We search among 10 crystals of space group C2/m that contain oxygen for a crystal with a band gap of 5.994 eV, within 0.300 eV. We calculate the band gap for one candidate at a time with HSE06 in the unnamed plane-wave code. All calculations use structures that we first relax with PBEsol. The table below lists the mean atomic mass, which we know in advance for all candidates.

| candidate | mean atomic mass (u) |
|---|---|
| Li2AlGaO4 | 22 |
| Er2Si2O7 | 46 |
| Lu2Si2O7 | 47 |
| Mg5Cd2O7 | 33 |
| In3Ag5O4 | 79 |
| Na2Cu2WO6 | 41 |
| CaV2O6 | 26 |
| Ag2CO3 | 46 |
| Li4NbAu3O8 | 52 |
| GdGaO3 | 55 |

The choice of candidates follows a trend seen in earlier results for crystals of space group C2/m that contain oxygen. In these, a higher mean atomic mass usually comes with a smaller band gap.

Ag2CO3 comes first, with a calculated band gap of 1.881 eV. To bring the value up, we move to CaV2O6, which has a lower mean atomic mass (26 u). Its result is 4.463 eV. This is too low, so we turn to a crystal with a lower mean atomic mass: Li2AlGaO4, with a mean atomic mass of 22 u, gives 6.642 eV. The results to date and the search rule narrow the mean atomic mass of the wanted crystal to the range from 22 u to 26 u. No candidate that we have not yet tried falls within it, so the search stops after three runs. The closest value comes from Li2AlGaO4, at 6.642 eV.